### Which share of Pb replaced by Mg gives PbS (rock salt) the Debye temperature we want?

Using PET-OMAD-S in UPET 0.3.1, I look for the share of Pb replaced by Mg at which the Debye temperature of PbS (rock salt) equals 381.85 K, within 20.00 K. You can choose among 0, 25, 75 and 100 %, since these are the settings at which runs can be done.

My first run, at 25 %, gives 244.87 K. The value is below the target. With a single run I cannot tell the direction, so I try 0 % next and get 203.53 K. The result moved the wrong way, so I turn around and run at 75 %. I get 377.99 K. Close enough: the search finishes here, after three runs in total.

For reference, I collect every run from the steps above in the following table, in the order in which they were made.

```
share replaced (%),elastic Debye temperature (K)
25,244.87
0,203.53
75,377.99
```